For ZrHfO4 (P-4m2), I look for the biaxial strain in the (001) plane at which the strain normal to the plane comes to 0.417 %, within 0.090 %, using WC in SIESTA 5.4.2. I can run the calculations at -2, -1, +1 and +2 % and at no other settings.

My first run is at -2 %. It gives 0.973 %. At this point the result is too high, and a crystal that is stretched in a plane usually gets thinner across it. That points to +1 %, and the run there gives -0.436 %. A straight line through the last two results points to about -0.8 %. I run -1 %, the closest setting available, and it gives 0.464 %. This lies within the tolerance, so I stop the search.